### Minimum direct gap of LiAgSb2F12 (R-3m) as a function of pressure, and where it meets the target

Using PBEsol in VASP 6.6.1, I looked for the pressure that brings the minimum direct gap of LiAgSb2F12 (R-3m) to 1.668 eV, to within 0.009 eV. Keep in mind that we can run it at 0, 2.5, 5, 7.5 and 10 GPa, and at no other setting.

The first run, at 0 GPa, gave 1.783 eV. Next comes 5 GPa, with a result of 1.626 eV. The reason for this choice is that the first run, at an end of the available settings, gave a value that was too high, which leaves only one side open. Going by a straight line through the last two points, the target should be reached near 3.7 GPa. The nearest available setting, 2.5 GPa, gave 1.671 eV. That meets the target within the tolerance, so there was no need to go further. In all, the search used three runs.

The runs described so far are listed below in the order they were made.

```
pressure (GPa),minimum direct gap (eV)
0,1.783
5,1.626
2.5,1.671
```